Our question is this: which biaxial strain in the (001) plane brings the band gap of KNbO3 (cubic perovskite) to 1.586 eV, to within 0.007 eV? To find out, we run calculations with PBE in GPAW 26.7.0. A different method, PBEsol, was used earlier to relax the crystal structures. We can only run the calculations at the following settings: -2, -1, 0, +1 and +2 %. Values in between are not available.

The calculation at 0 % comes first and gives 1.570 eV. That is too low, and one run alone does not tell us which way to go, so we make a second run at +1 %. It gives 1.518 eV. That moved the value away from the target. So we turn around and try −1 %, which gives 1.590 eV. This falls within the tolerance, so the search is finished. Interpolating between the runs, the value would be exactly 1.586 eV at about −0.80 %.